### Screening crystals that contain tin by band gap

Task: among 10 crystals that contain tin, find one with a band gap of 1.69 eV, within 0.20 eV. Each candidate is calculated separately with HSE06@PBE in GPAW. Structures were not relaxed with the method used here but earlier, with PBEsol. For every candidate, the mean atomic mass is already available:

```json
[
  {"candidate": "Tl2SnAs2S6", "structure": "P-3", "mean atomic mass (u)": 79},
  {"candidate": "CdHgSnSe2S2", "structure": "C2", "mean atomic mass (u)": 93},
  {"candidate": "CaSnB2O6", "structure": "R-3", "mean atomic mass (u)": 28},
  {"candidate": "SrZr2SnO6", "structure": "Amm2", "mean atomic mass (u)": 48},
  {"candidate": "Ba3SrSn4O12", "structure": "Pmm2", "mean atomic mass (u)": 58},
  {"candidate": "SnPb4Te5", "structure": "C2/m", "mean atomic mass (u)": 159},
  {"candidate": "Rb2SnF6", "structure": "P-3m1", "mean atomic mass (u)": 45},
  {"candidate": "SiGeSn2O8", "structure": "I-4", "mean atomic mass (u)": 39},
  {"candidate": "BaZrSn2O7", "structure": "Imma", "mean atomic mass (u)": 53},
  {"candidate": "Ge3Sn3Te3Se2S", "structure": "Cm", "mean atomic mass (u)": 96}
]
```

Among crystals that contain tin, earlier results show that a higher mean atomic mass mostly goes with a smaller band gap. We use this to choose the next candidate.

1. As a first candidate, Ba3SrSn4O12 gives 2.72 eV.
2. Since the result is too high, we pick a crystal with a higher mean atomic mass, namely Tl2SnAs2S6 (79 u), and get 1.71 eV.

The search among the candidates therefore ends with this crystal, whose result lies within the tolerance.